We searched 9 films with (11-20) faces for an ionisation energy of 6.364 eV (tolerance 0.100 eV), calculating one candidate after another with revPBE in SIESTA. All structures were relaxed with PBE before these calculations. Earlier calculations give the band gap of each candidate:

```
candidate          crystal structure              film  band gap (eV)
B2PN(11-20)                      R3m             7.3 Å          0.258
LaLuO3(11-20)                   P3m1             5.6 Å          3.086
BaCd2BiSb(11-20)                P3m1             9.9 Å          0.610
AlGa2Sb2As(11-20)               P3m1             4.3 Å          1.474
Li2WGeO6(11-20)                  R-3            10.1 Å          2.109
Li2TaNbO6(11-20)                 R-3             7.8 Å          2.661
LiTaO3(11-20)                    R3c             5.2 Å          3.904
NaNbO2(11-20)               P6_3/mmc             7.4 Å          0.152
SiGe3(11-20)                    P3m1  12.0 Å, H-capped          1.075
```

Going by earlier results for films with (11-20) faces, candidates with a larger band gap should mostly have a higher ionisation energy, so the choice is made on that basis.

Starting with Li2TaNbO6(11-20), we obtain 6.617 eV.

The result is above the target, so we moved to Li2WGeO6(11-20), whose band gap is smaller at 2.109 eV. It gives 6.368 eV.

This is the crystal sought, so the search ends here.